Calculations with PBEsol+DMFT in w2dynamics were run to find the pressure that brought the maximum instantaneous d-shell moment of SrMnBi2 (I4/mmm) to 4.61 μB within 0.01 μB. All calculations used structures previously relaxed at the PBEsol level. The calculations assume a paramagnet at 600 K. No runs could be made outside the settings 0, 1.5, 3 and 6 GPa.

The search started at 0 GPa, which gave 4.70 μB. The search started from an end setting, where the value was found to be too high. This left settings on one side only. 3 GPa followed and yielded 4.65 μB. By linear estimate from the two latest runs, the target lay near 5.4 GPa. The next run used 6 GPa and gave 4.61 μB. The result met the target of 4.61 μB within the tolerance, so no further runs were made.

A complete log of the runs, in order of execution, follows.

| pressure (GPa) | max. instantaneous moment of a d shell (μB) |
|---|---|
| 0 | 4.70 |
| 3 | 4.65 |
| 6 | 4.61 |